This section determines, by PBEsol calculations in the unnamed code, the share of Ga replaced by In that brings the lattice parameter a of Ga2C3N6 (R-3c) to 5.96 Å within 0.03 Å. Only the settings 0, 25, 50, 75 and 100 % can be computed.

The search begins at 25 %, where the value obtained is 5.72 Å. Since the result lies below the target and one run fixes no direction, a further run is made at 0 %. It yields 5.60 Å. A straight line through the last two runs reaches the target at about 75 %. The nearest available setting is 75 %, which gives 5.97 Å. The deviation from 5.96 Å is within the tolerance. The search is complete after three runs.